Among 17 crystals of space group R3m, one with an elastic constant C44 of 25.43 GPa is sought. The tolerance is 1.00 GPa. Candidates are calculated one after the other with rev-vdW-DF2 in CP2K. Earlier calculations supply the formation energy. The table gives it for every candidate.

```
candidate,formation energy (eV/atom)
ScGe2SbTe5,-0.422
BiSbSe3,-0.304
GeSnTeSe,-0.326
LiCSN,-0.418
Sb2Te2S,-0.189
Ge4SeS3,-0.404
Ge3C,0.574
ScGeBiTe4,-0.559
ScSbTeSe2,-0.945
Al2TeC,0.010
InSe,-0.497
SnBiSbTe4,-0.228
Al2TeSe,-0.603
GeSnS2,-0.464
ZnCd3Se3S,-0.650
Ge4Se3S,-0.346
GeSb2Se4,-0.249
```

Among crystals of space group R3m, a higher formation energy mostly goes with a higher elastic constant C44. Earlier results show this. The choice of candidate follows from it.

A first calculation for GeSnTeSe gives 26.62 GPa. Too high. The next pick is Ge4Se3S, whose formation energy is lower, at −0.346 eV/atom. The result is 33.84 GPa. Against the rule of thumb, Ge4Se3S moved the value away from the target. The formation energy does not settle everything. The search carries on. Since we are above the target, we move to a lower formation energy. ScGeBiTe4, at −0.559 eV/atom, gives 25.14 GPa. That is the crystal looked for. No further candidates are needed.